**Adjustment of pressure to reach a chosen mean nearest-neighbour distance for SrTi2SnS6 (P4/mmm)**

At which pressure the mean nearest-neighbour distance of SrTi2SnS6 (P4/mmm) reaches 2.520 Å, within 0.003 Å, is determined below by a series of PBEsol calculations in VASP. The available runs are restricted to the settings 0, 2, 4 and 6 GPa.

The initial run is made at 0 GPa and gives 2.539 Å. The last value was too high. Because pressure usually brings the atoms closer together, the search continued at 4 GPa, where the value is 2.504 Å. The last two results, joined by a straight line, reach the target at roughly 2.2 GPa. At 2 GPa, the nearest available setting, the result is 2.521 Å. This lies within the tolerance, and the search is complete after three runs.